**Tuning the band gap of GaN (zinc blende) by varying the strain along [111] under uniaxial stress**

A value of the strain along [111] under uniaxial stress is looked for at which the band gap of GaN (zinc blende) lies within 0.01 eV of 2.70 eV. The calculations are done in ABINIT with G0W0@LDA. Before these calculations, the crystal structures had been relaxed with PBE. It should be kept in mind that runs are possible at 0, +0.75, +1.5 and +2.25 % and at no other settings.

First, the calculation is run at 0 %, giving 2.77 eV. The search was started at an extreme setting, and the result came out too high. Only one direction is left open. With +1.5 %, the next run yields 2.63 eV. If a straight line is drawn through the last two results, the target is reached at about +0.75 %. The run is made at the nearest available setting, +0.75 %, and gives 2.70 eV. The result is close enough to the target, 2.70 eV, and no further runs are needed. In total, three runs were made.